Among 10 films that contain aluminium, one is sought whose minimum direct gap equals 1.797 eV to within 0.070 eV. Candidates are calculated in turn with PBEsol, using VASP. Listed below is the mean nearest-neighbour distance of each candidate, as found in earlier calculations.

\begin{tabular}{lrrr}
\hline
candidate & crystal structure & film & mean nearest-neighbour distance (Å) \\
\hline
AlGa2InP4(010) & Cm & 7.8 Å & 2.349 \\
Li2AlGaO4(010) & C2/m & 5.7 Å & 1.867 \\
AlGaO3(100) & C2/m & 5.9 Å & 1.812 \\
AlGa3O6(0001) & – & 9 Å, Al at the surface & 1.877 \\
AlN(001) & rock salt & 10.1 Å & 2.012 \\
Al2AsP(11-20) & R3m & 11.8 Å & 2.372 \\
AlGa4As4P(100) & Imm2 & 4.0 Å & 2.361 \\
Al2InAsP2(010) & Imm2 & 12.0 Å & 2.402 \\
AlAgO2(11-20) & R-3m & 5.8 Å & 1.869 \\
AlGa2AsP2(010) & Cm & 3.9 Å & 2.311 \\
\hline
\end{tabular}

The selection is guided by a trend found earlier for films that contain aluminium: those with a larger mean nearest-neighbour distance tend to have a smaller minimum direct gap.

Starting with AlGa3O6(0001), one obtains a minimum direct gap of 3.109 eV.

A larger mean nearest-neighbour distance is called for, as the last value was too high. For AlGa2AsP2(010), with a mean nearest-neighbour distance of 2.311 Å, the calculation gives 1.951 eV.

According to a linear estimate, a mean nearest-neighbour distance of approximately 2.369 Å should meet the target. The nearest of the remaining crystals is Al2AsP(11-20), whose mean nearest-neighbour distance is 2.372 Å, and the calculation gives 1.414 eV.

A straight line through the last two results places the target at a mean nearest-neighbour distance of about 2.328 Å. Of the remaining candidates, AlGa2InP4(010) comes nearest (2.349 Å), and it gives 1.788 eV.

The search thus ends with this crystal, whose value matches the target of 1.797 eV within the tolerance.